**Search among crystals that contain tantalum for a given formation energy**

The aim is to find which of 11 crystals that contain tantalum has a formation energy of -0.1745 eV/atom, within 0.0400 eV/atom. The formation energy is calculated with PET-OMat-S in UPET, one candidate at a time. The table lists the mean nearest-neighbour distance of the candidates, taken from earlier calculations.

| candidate | mean nearest-neighbour distance (Å) |
|---|---|
| LaScTa2S8 (Cm) | 2.4133 |
| TaNbMo6 (P4/mmm) | 2.6588 |
| TiTaMoP3 (P3m1) | 2.4954 |
| Zr3TaN4 (R-3m) | 2.2598 |
| Ti2TaC2N (I4mm) | 2.1279 |
| Zr5Ta3Si8 (Pmm2) | 2.6519 |
| TaNbS5 (Amm2) | 2.3914 |
| TaAl10W (P312) | 2.7707 |
| Ta3Ru (Cmcm) | 2.7226 |
| Ta4Cr3RuN4 (I4mm) | 2.1054 |
| Ta2C (Pbcn) | 2.1710 |

Among crystals that contain tantalum, a larger mean nearest-neighbour distance has mostly gone with a higher formation energy in earlier results. The search uses this as a guide.

1. The search begins with Ta4Cr3RuN4, at -0.7268 eV/atom.
2. Since the value falls short of the target, TaNbS5 follows, with a larger mean nearest-neighbour distance (2.3914 Å) and a result of -0.6031 eV/atom.
3. The value is below the target. A candidate with a larger mean nearest-neighbour distance, Zr5Ta3Si8 at 2.6519 Å, gives -0.4228 eV/atom.
4. The result is too low. Next is TaAl10W, whose mean nearest-neighbour distance is larger (2.7707 Å), giving -0.1630 eV/atom.

This lies within tolerance, so this crystal is the one sought.